The aim of this part was to find the strain along [1-100] under uniaxial stress at which the volume per atom of WS2 (P6_3/mmc) reached 17.869 Å³, within 0.020 Å³. To answer this, calculations were run with rev-vdW-DF2 in VASP. We were able to run the calculations at -1, 0, +1 and +2 % and at no other settings.

The first setting tried was 0 %, and the result was 17.982 Å³. At this point the value was too high. From physics, stretching a crystal usually gives it more volume. Following this, -1 % was run next and gave 17.870 Å³. As this was close enough to 17.869 Å³, the search was finished.